We are looking for a crystal among 9 films that contain tellurium with an electron affinity of 3.32 eV, give or take 0.03 eV. Each candidate is calculated in turn with PW91 in GPAW. All geometries were relaxed with PBE beforehand.

For each candidate, the band gap is already known from earlier calculations:

```
candidate            crystal structure                     film  band gap (eV)
Sb4Te3S3(010)                     C2/m                    4.1 Å          1.581
Pb3TeSe2(100)                     Immm                    4.5 Å          1.199
Mg2TeS(010)                         Cm                    4.3 Å          3.155
MgTe(10-10)                   wurtzite                    8.0 Å          2.490
Zn2TeSe(11-20)                     R3m                    4.2 Å          2.336
K6Au6Ge3Te4Se8(010)                  –  10 Å, Te at the surface          1.304
Sc2GeTe2Se2(100)                  Imm2                    8.5 Å          0.565
MgZnCd2Te4(010)                     Cm                   11.5 Å          1.570
CdTe(10-10)                   wurtzite                    8.1 Å          1.430
```

The choice is guided by a trend seen in earlier results for films that contain tellurium: the ones with a larger band gap mostly have a smaller electron affinity.

The first candidate is K6Au6Ge3Te4Se8(010), and its electron affinity comes out as 3.68 eV. Too high, so the next candidate should have a larger band gap. We take Zn2TeSe(11-20) (2.336 eV) and get 3.34 eV. The result falls inside the tolerance, so this crystal is the one we were after.